Determination of the share of N replaced by Cl that sets the lattice parameter c of Zr3HfN4 (Imm2)

The aim is to find the share of N replaced by Cl at which Zr3HfN4 (Imm2) has a lattice parameter c of 5.54 Å, within 0.01 Å. The lattice parameter c is calculated with r2SCAN in the unnamed code. The settings at which a run can be performed are 0, 6.25, 12.5 and 25 %, and no intermediate values are available.

At 25 %, the first calculation yields 5.68 Å. The first run used the outermost setting and gave a value that is too high. Only settings on one side remain, so the next run uses 12.5 %. It gives 5.58 Å.

A straight line through the last two runs reaches the target at about 7.5 %. The nearest available setting is 6.25 %, which gives 5.54 Å. The result matches 5.54 Å within the tolerance. The search ends here.